Which of these 12 crystals of space group P3m1 has an effective hole mass of 0.60 mₑ, within 0.05 mₑ? I answered this with PBE calculations in Quantum ESPRESSO 7.5, one candidate after another.

Earlier calculations give the following band gap for the candidates:

| candidate | band gap (eV) |
|---|---|
| CaZnCdS3 | 1.51 |
| NaLiSeS | 0.62 |
| MgZn3Te2S2 | 0.50 |
| Ga2AsP | 0.70 |
| AlGa3In2N6 | 0.53 |
| Si2SnC3 | 0.53 |
| Sc2Al3BN6 | 2.24 |
| Be3Cd3Se5S | 0.92 |
| ScAl2InN4 | 1.62 |
| ZrHfSnO6 | 2.44 |
| YAlO3 | 2.64 |
| YGaBN3 | 1.32 |

The choice is guided by earlier results for crystals of space group P3m1, where a larger band gap has mostly come with a larger effective hole mass. Starting with CaZnCdS3, I obtain an effective hole mass of 0.67 mₑ. The result is too high. Next is Be3Cd3Se5S, whose band gap is smaller at 0.92 eV, and it gives 0.41 mₑ. Drawing a straight line through the two most recent results, the target corresponds to a band gap of roughly 1.35 eV. Of the candidates left, YGaBN3 (1.32 eV) is nearest, and its result is 0.62 mₑ. The result is close enough to 0.60 mₑ, which makes this the crystal I was after.